**Finding a wanted elastic constant C11 within crystals that contain sodium**

Among 8 crystals that contain sodium, one with an elastic constant C11 of 35 GPa, within 3 GPa, was sought. Candidates were calculated one after another with PBE in VASP 6.6.1. The table below records the formation energy of each candidate, taken from earlier calculations.

\begin{tabular}{lrr}
\hline
candidate & structure & formation energy (eV/atom) \\
\hline
Na3Sb & P6\_3/mmc & -0.44 \\
NaLiHg & P-6m2 & -0.19 \\
NaLi6BiO6 & R-3m & -1.69 \\
NaBiSeS & R3m & -0.74 \\
NaGa2Cd & Heusler & -0.01 \\
NaLi2F3 & I4/mmm & -2.82 \\
Na3I2Cl & P-3m1 & -1.50 \\
Na2S & antifluorite & -1.07 \\
\hline
\end{tabular}

The choice of candidates followed a trend seen in earlier results for crystals that contain sodium: where the formation energy was higher, the elastic constant C11 was mostly lower.

1. The first calculation, for NaBiSeS, returned 78 GPa.
2. The result lay above the target. The next candidate, NaGa2Cd, had a higher formation energy (-0.01 eV/atom) and gave 36 GPa.

With this result inside the tolerance, the crystal was identified and no further candidates were examined. The search used two runs.